**Finding the biaxial strain in the (0001) plane at which ScAlN2 (R-3m) has the desired in-plane stress**

This search concerns ScAlN2 (R-3m): which biaxial strain in the (0001) plane brings its in-plane stress to -10.02 GPa, within 0.90 GPa? Each run is a calculation with PBEsol in Quantum ESPRESSO. The runs are restricted to the settings -1.6, -0.8, +0.8 and +1.6 %. Intermediate values cannot be computed.

At +1.6 %, the first calculation yields 8.53 GPa. The value obtained is too high. Physically, more stretching needs more tensile stress. The search accordingly proceeds to +0.8 %, with a result of 4.40 GPa.

A linear estimate through the two latest runs gives about -1.99 %. The run at the nearest setting, -1.6 %, yields -9.68 GPa. This value meets the tolerance, and no further runs are needed.